Target: a volume per atom of 22.17 Å³ for Ge (diamond), to within 0.05 Å³, by varying the pressure. Calculations were done with SCAN in VASP. Calculations can only be run at the following settings: 0, 1, 2 and 4 GPa.

The first run, at 0 GPa, gives 22.69 Å³. At this stage the value is too high. Given that pressure lowers the volume per atom, the next setting is 2 GPa, at 22.16 Å³. That is within the tolerance of the target, so the search stops here.